Finding the right ionisation energy among films that contain selenium

Which of 14 films that contain selenium has an ionisation energy of 5.370 eV, within 0.040 eV? We calculate the ionisation energy for one candidate at a time with PBEsol in VASP.

For reference, the following table lists the band gap of each candidate, taken from earlier calculations.

```
candidate          crystal structure                    film  band gap (eV)
Zn2TeSe(10-10)                     –  7 Å, Se at the surface          1.838
Be3HgSe2S2(11-20)                R3m                   5.5 Å          1.488
MgZnSe2(11-20)                   R3m                   6.1 Å          2.269
NaInSe2(11-20)                  R-3m                   4.0 Å          2.252
Te8Se(100)                        C2                  14.8 Å          0.506
ZnIn2Se4(101)                  I-42m                  10.2 Å          1.055
Mg4TeSeS2(11-20)                P3m1                  10.5 Å          2.264
InAgSe2(11-20)                  P3m1                   6.4 Å          0.770
Pb5Te2Se2S(11-20)                R3m                   8.8 Å          0.976
ZnSe(110)                zinc blende                   8.0 Å          1.902
Pb3TeSeS(100)                   I4mm                   8.7 Å          0.691
Pb5TeSe4(11-20)                 R-3m                   4.4 Å          1.426
SnPb4Se5(100)                 I4/mmm                   8.6 Å          0.727
HgSe(110)                zinc blende                   6.6 Å          0.660
```

Among films that contain selenium, earlier results indicate that the band gap and the ionisation energy tend to rise together. This is used to guide the choice. Starting with HgSe(110), the calculation gives 5.271 eV. The value falls short, so we move to InAgSe2(11-20), with a larger band gap of 0.770 eV, and obtain 5.346 eV. This crystal fits the target of 5.370 eV, which ends the search.